At which biaxial strain in the (010) plane does the band gap of Hg6Si2O7 (C2/m) reach 1.18 eV, within 0.03 eV? PBE+D3(BJ) calculations in CP2K 2026.2 answer this. The geometries used here had been relaxed with PBEsol. Calculations are available only at the following settings: -2, -1, 0, +1 and +2 %.

The run at 0 % comes first and gives 1.32 eV. The result lies above the target, and one run cannot show which way to move. The run at -1 % gives 1.45 eV.

The last two runs, joined by a straight line, meet the target at about +1.1 %. The run at +1 %, the nearest available, gives 1.17 eV. This is within the tolerance, which ends the search after three runs.

The following table gives every run in order of execution.

| strain (%) | band gap (eV) |
|---|---|
| 0 | 1.32 |
| -1 | 1.45 |
| 1 | 1.17 |